Matching a target band gap within a set of crystals of space group Imma

The task: find, among 13 crystals of space group Imma, one with a band gap of 3.14 eV, to within 0.10 eV. Each candidate is calculated separately with AM05 in SIESTA 5.4.2. Here is the volume per atom for each candidate, taken from earlier calculations.

| candidate | volume per atom (Å³) |
|---|---|
| MgZnSiO4 | 9.62 |
| BaPbO3 | 16.30 |
| AlGaH6 | 12.29 |
| ZrAlPd | 16.74 |
| Mg2SnO4 | 11.96 |
| ZrAlCu | 15.86 |
| SrHfO3 | 13.57 |
| Ca3SiO | 20.44 |
| BaYO3 | 16.66 |
| ZrAlAu | 17.72 |
| LaAlO3 | 10.87 |
| MgZnSnO4 | 11.63 |
| ZrAlAg | 17.89 |

For crystals of space group Imma, a larger volume per atom mostly means a smaller band gap. We use this to choose the next candidate.

For BaYO3, the first candidate, the band gap is 0.00 eV.

This is too low. So the next crystal should have a smaller volume per atom. We take MgZnSiO4, with volume per atom 9.62 Å³. It gives 3.13 eV.

This is the crystal we wanted. It took two runs.